Choosing the biaxial strain in the (0001) plane that gives WSeS (P6_3mc) a target volume per atom

This search seeks the biaxial strain in the (0001) plane for which the volume per atom of WSeS (P6_3mc) equals 17.2 Å³ within 0.1 Å³. All runs are GFN1-xTB calculations in tblite. Only the settings -2, -1, 0, +1 and +2 % are available for calculation.

At 0 %, the first run yields 17.8 Å³. The search has so far given a value that is too high. We used the fact that stretching a crystal usually gives it more volume to choose the next setting. That setting is -1 %. The result is 17.5 Å³. A straight line through the last two runs reaches the target at about -2.0 %. The nearest available setting is -2 %, which gives 17.2 Å³. The target is met within the tolerance. The search ends with this run.